Of 8 crystals that contain tantalum, one is sought whose Young's modulus comes to 303 GPa, within 6 GPa. Each candidate is calculated in turn with r2SCAN in the unnamed plane-wave code.

The following table lists the mean nearest-neighbour distance for every candidate, taken from earlier calculations.

```
candidate,mean nearest-neighbour distance (Å)
Ta4NbC5 (P-6m2),2.2654
TaWMo2 (F-43m),2.7604
TaAg5 (C2/m),2.8024
Ta2RuW (P4/mmm),2.7624
TaB (rock salt),2.2917
TaO (Pm-3m),2.1042
TaRuWMo (F-43m),2.7301
TaMo2N3 (R32),2.1881
```

Earlier results for crystals that contain tantalum show that those with a larger mean nearest-neighbour distance mostly have a lower Young's modulus. This guides the choice among the candidates.

1. For the first candidate, TaB, the Young's modulus comes out as 418 GPa.
2. Since the value lies above the target, TaRuWMo is chosen next for its larger mean nearest-neighbour distance of 2.7301 Å. It yields 326 GPa.
3. The result is too high. A crystal with a larger mean nearest-neighbour distance follows, TaAg5 at 2.8024 Å, and gives 107 GPa.
4. A straight line through the last two results puts the target at a mean nearest-neighbour distance of about 2.7377 Å. Of the crystals left, TaWMo2 comes nearest (2.7604 Å) and gives 304 GPa.

This is the crystal that was looked for, and the search stops here.